This section describes a search among 13 crystals of space group P3m1 that contain sulfur for an effective hole mass of 0.602 mₑ (tolerance 0.020 mₑ). Candidates were calculated sequentially with PBEsol in VASP 6.6.1.

The minimum direct gap of each candidate, as known from earlier calculations, is listed in the table below.

```
candidate   minimum direct gap (eV)
CaHfS3                          1.4
Cd5HgS6                         0.6
CuSbS2                          0.4
ZnBe3Se2S2                      3.2
Zn3Cd2HgS6                      0.7
Be3HgSeS3                       1.1
MgZn5Te3S3                      0.4
Ca2Zn2SeS3                      1.4
Mg4Hg2SeS5                      0.4
SrHfS3                          1.6
Zn4CdS5                         1.4
CaZn3SeS3                       1.7
BaHfS3                          1.6
```

The choice of the next candidate draws on earlier results for crystals of space group P3m1 that contain sulfur, in which a larger minimum direct gap was mostly accompanied by a larger effective hole mass.

Starting with BaHfS3, the calculated effective hole mass is 0.813 mₑ.

This is too high, so a crystal with a smaller minimum direct gap was chosen next: Cd5HgS6, with a minimum direct gap of 0.6 eV. It gives 0.270 mₑ.

The last two results, connected by a straight line, point to a minimum direct gap of around 1.2 eV. Of those remaining, Be3HgSeS3 lies nearest at 1.1 eV and yields 0.608 mₑ.

This crystal meets the requirement, and no further candidates were examined.